Selecting one of the films with (010) faces that contain sulfur by its minimum direct gap

The search looks among 11 films with (010) faces that contain sulfur for one with a minimum direct gap of 1.461 eV, to within 0.080 eV. Candidates are calculated one after the other with PBEsol in VASP.

Earlier calculations give the mean nearest-neighbour distance of each candidate, as listed below.

<table>
<tr><th>candidate</th><th>crystal structure</th><th>film</th><th>mean nearest-neighbour distance (Å)</th></tr>
<tr><td>Sn2TeS(010)</td><td>Cm</td><td>6.4 Å</td><td>2.68</td></tr>
<tr><td>MgCd2S3(010)</td><td>Imm2</td><td>18.4 Å</td><td>2.46</td></tr>
<tr><td>ZnCdSeS(010)</td><td>Pmc2_1</td><td>21.1 Å</td><td>2.41</td></tr>
<tr><td>ZrTiS4(010)</td><td>P2_1/m</td><td>3.7 Å</td><td>2.31</td></tr>
<tr><td>MgZnCd2S4(010)</td><td>Cm</td><td>6.0 Å</td><td>2.36</td></tr>
<tr><td>CuAgS(010)</td><td>Pnma</td><td>4.0 Å</td><td>2.22</td></tr>
<tr><td>BiSbTe2S(010)</td><td>Pm</td><td>10.5 Å</td><td>2.72</td></tr>
<tr><td>Zn2SO(010)</td><td>Cm</td><td>10.4 Å</td><td>2.02</td></tr>
<tr><td>GeSnS2(010)</td><td>Cm</td><td>5.8 Å</td><td>2.43</td></tr>
<tr><td>TlBS3(010)</td><td>P2_1/c</td><td>11.8 Å</td><td>2.15</td></tr>
<tr><td>Sc2S3(010)</td><td>C2/m</td><td>5.5 Å</td><td>2.46</td></tr>
</table>

The choice is guided by a trend seen in earlier results for films with (010) faces that contain sulfur: those with a larger mean nearest-neighbour distance mostly show a smaller minimum direct gap.

The first candidate is TlBS3(010), with a minimum direct gap of 1.992 eV. That is too high, so a crystal with a larger mean nearest-neighbour distance comes next: ZrTiS4(010), whose mean nearest-neighbour distance is 2.31 Å. It gives 1.449 eV. Since the value is within the tolerance, this crystal is the answer, and no further crystals need to be checked.